At which pressure the lattice parameter a of BaZrSeO2 (P4/mmm) comes to 4.28 Å, within 0.01 Å, is settled here by calculations with PET-MAD-S 1.6 in UPET. Only the settings 0, 2.5, 5 and 10 GPa were available for the runs.

The first run, at 10 GPa, gives 4.19 Å. It is known that pressure usually shortens the lattice parameters. With the present value too low, the next run therefore uses 5 GPa, which yields 4.23 Å. Drawing a straight line through the last two results puts the target at about −1.2 GPa, so the next run is at 0 GPa, the nearest setting available. It gives 4.28 Å. With this value inside the tolerance, the search is complete after three runs.